## Setting the transverse speed of sound of LiLuRhSb (F-43m) by adjusting the share of Li replaced by Na

This page records a search for the share of Li replaced by Na at which the transverse speed of sound of LiLuRhSb (F-43m) comes to 2.37 km/s, with a tolerance of 0.01 km/s. All runs use r2SCAN in the unnamed code. The runs are restricted to 0, 33.3, 66.7 and 100 %. No other settings can be used.

Starting at 0 %, the result is 2.42 km/s. The first setting tried sits at the edge of the range, and the result was too high. Only settings on one side are left to try. 66.7 % comes next and yields 2.30 km/s. Drawing a straight line through the last two results puts the target at roughly 28 %. We therefore run at 33.3 %, the closest setting available, and get 2.36 km/s. That is close enough to the target of 2.37 km/s, and the search stops after three runs.

The runs mentioned on this page are tabulated below in the sequence they were done.

| share replaced (%) | transverse speed of sound (km/s) |
|---|---|
| 0 | 2.42 |
| 66.7 | 2.30 |
| 33.3 | 2.36 |